**Matching the transverse speed of sound of TiB2 (P6/mmm) to a goal through the share of Ti replaced by V**

The question here is at which share of Ti replaced by V the transverse speed of sound of TiB2 (P6/mmm) reaches 6.806 km/s, within 0.030 km/s. We answer it with PET-OMAD-S calculations in UPET. The available settings are limited to 0, 33.3, 66.7 and 100 %.

Starting at 33.3 %, the result is 7.155 km/s. Too high so far. To see which way the value moves, we make a second run at 100 %, which gives 6.683 km/s.

The results at 33.3 % and 100 % enclose the target, so 66.7 % comes next. It yields 6.787 km/s. That does it: 66.7 % gives 6.787 km/s, close enough to the target of 6.806 km/s. In all, we made three runs. By interpolation between the runs, the setting for exactly 6.806 km/s is close to 65.0 %.

All the runs from this section are collected in the following table, in the order in which they were done.

| share replaced (%) | transverse speed of sound (km/s) |
|---|---|
| 33.3 | 7.155 |
| 100 | 6.683 |
| 66.7 | 6.787 |